# Searching crystals that contain phosphorus for a chosen longitudinal speed of sound

Here the question is which of 14 crystals that contain phosphorus reaches a longitudinal speed of sound of 12.5 km/s, within 0.3 km/s. The candidates are calculated with GFN1-xTB in tblite, one at a time.

The mean atomic mass is already known for every candidate and is listed in the table below.

| candidate | structure | mean atomic mass (u) |
|---|---|---|
| GaAlP2 | R3m | 40 |
| Al4As3P | Pm | 45 |
| AlIn4AsP4 | Imm2 | 69 |
| Al2Ga3InP6 | Pm | 47 |
| AlB3P4 | P-4m2 | 23 |
| Al6AsP5 | Cm | 33 |
| In2AsP | F-43m | 84 |
| In6As3P2N | P31m | 82 |
| B4PN3 | Cm | 15 |
| In6P5N | P31m | 71 |
| B2PN | I-42d | 17 |
| Al5InP6 | C222 | 36 |
| In2AsP | Pmn2_1 | 84 |
| In6AsP5 | P3m1 | 77 |

For crystals that contain phosphorus, a higher mean atomic mass has mostly gone together with a lower longitudinal speed of sound in earlier results. We use this to decide which candidate to try. Our first choice is AlB3P4, and its longitudinal speed of sound turns out to be 9.4 km/s. As the value falls short of the target, a crystal with a lower mean atomic mass is chosen next. This is B4PN3, at 15 u, and the result is 13.6 km/s. A straight line through the last two results puts the target at a mean atomic mass of about 17 u. Of the remaining candidates, B2PN comes nearest, with 17 u, and gives 12.7 km/s. This crystal therefore meets the target, and the search stops after three runs.